### Finding the biaxial strain in the (111) plane that gives LiF (rock salt) a set strain normal to the plane

Question: at which biaxial strain in the (111) plane does the strain normal to the plane of LiF (rock salt) reach -0.4 %, within 0.1 %? Answered with PBEsol calculations in Quantum ESPRESSO. Only the settings -2, -1, +1 and +2 % are open for runs.

The first run, at -2 %, gives 0.8 %.

So far the result is too high. Because a crystal that is stretched in a plane usually gets thinner across it, the search moves to -1 %. The result there is 0.4 %.

A straight line through the last two runs reaches the target at about +1.0 %. Nearest available setting: +1 %, giving -0.4 %.

That is near enough to -0.4 %, so the search ends after three runs.